For Ge (diamond), the question was which share of Ge replaced by C would bring the Debye temperature to 1475.76 K, within 200.00 K. Runs with PET-OMat-S in UPET were made to settle it. Only 0, 12.5, 50, 75 and 100 % were open to calculation, so the answer had to be chosen from among these values.

Starting at 75 %, we found 1007.66 K. As the first value was too low and its trend unknown, a second run was made at 12.5 %, which gave 341.27 K. The last step went the wrong way, so the next run was made on the other side, at 100 %. It gave 2159.89 K. The runs for 75 % and 100 %, neighbours among the available settings, lay on either side of 1475.76 K. Both were outside the tolerance, so no setting was found. The nearer result was 1007.66 K for 75 %. Along a straight line between the two results, the target would have been reached at about 85 %.